# Search over biaxial strain in the (001) plane for the in-plane stress of Mn2SnS4 (Cmmm)

At which biaxial strain in the (001) plane does Mn2SnS4 (Cmmm) reach an in-plane stress of -2.118 GPa, within 0.300 GPa? Runs with PBEsol in VASP answer this. We can compute at -2.4, -1.2, +1.2 and +2.4 %, and at no setting in between.

Starting at +2.4 %: 2.464 GPa.

Current result: too high. Because more stretching needs more tensile stress, +1.2 % is the setting to try next. The run gives 1.279 GPa.

A straight line through the last two runs reaches the target near -2.2 %. Nearest available setting -2.4 % gives -2.827 GPa.

The results at -2.4 % and +1.2 % lie on either side of the target. -1.2 % gives -1.364 GPa.

Result of the search: no setting fits. The neighbours -2.4 % and -1.2 % bracket -2.118 GPa, but both lie outside the tolerance. Closest is -2.4 % with -2.827 GPa. A straight line through both results crosses -2.118 GPa at roughly -1.8 %.